Goal: find among 12 crystals of space group P3m1 one with a minimum optical phonon frequency of 72 cm⁻¹ within 5 cm⁻¹. Candidates are calculated one after another using r2SCAN in the unnamed code.

Table of bulk moduli, one per candidate, from earlier calculations:

```
candidate   bulk modulus (GPa)
HfMoSi                     151
GaInN2                     160
MgZn3O4                    143
In6Sb3As2P                  50
TiMoN                      247
Al3SbAs2                    67
Al6Sb3As2P                  65
TiWN                       276
Nb3Al2WC2                  195
AlCuIr2                    237
Ge11Sn                      66
TiTa3Al2C2                 194
```

The search relies on earlier results for crystals of space group P3m1. In these, the minimum optical phonon frequency is mostly higher where the bulk modulus is higher.

Starting candidate: TiWN, with 164 cm⁻¹.

The result is above the target. MgZn3O4 has a lower bulk modulus (143 GPa) and is tried next. It gives 74 cm⁻¹.

This crystal fits. The search is complete after two runs.